## Setting biaxial strain in the (001) plane to reach a given mean nearest-neighbour distance in SnO2 (rutile)

SnO2 (rutile): vary biaxial strain in the (001) plane until the mean nearest-neighbour distance is 2.065 Å (tolerance 0.002 Å). Calculated with revPBE+D3(BJ) using SIESTA. Runs are available only at -1.5, 0, +1.5 and +3 %.

Initial setting 0 %, result 2.095 Å.

Because stretching a crystal usually moves its atoms apart, a value that is too high calls for a step toward -1.5 %. Run at -1.5 %: 2.066 Å.

The result is close enough to 2.065 Å. Search ends.